# The density of crystals of space group R3m: a search for a set value

Which of 9 crystals of space group R3m has a density of 3.60 g/cm³, within 0.20 g/cm³? We calculate the density for one candidate at a time, with MACE-MPA-0 in MACE.

The table gives the known mean atomic mass of each candidate.

```
candidate    mean atomic mass (u)
LuTlSeS                       123
Al7GaAg4                       58
CoNiSi2P2                      39
Sn4SeSO6                       57
Al4Sb3As3P4                    59
Al4GaP5                        33
SrHfNi2Sb2                    105
SiPbC2                         65
Si8Ge5C                        43
```

For crystals of space group R3m, earlier results link mean atomic mass and density. Where the mean atomic mass is higher, the density is mostly higher too. This helps us pick candidates.

The search begins with Al7GaAg4, which gives 4.97 g/cm³. Too high. We need a lower mean atomic mass, so we take Al4GaP5 (33 u). It gives 2.66 g/cm³. Linear estimate puts the mean atomic mass at about 43 u, so Si8Ge5C (43 u) is next. It gives 3.56 g/cm³. It is within the tolerance, so the search ends with this crystal.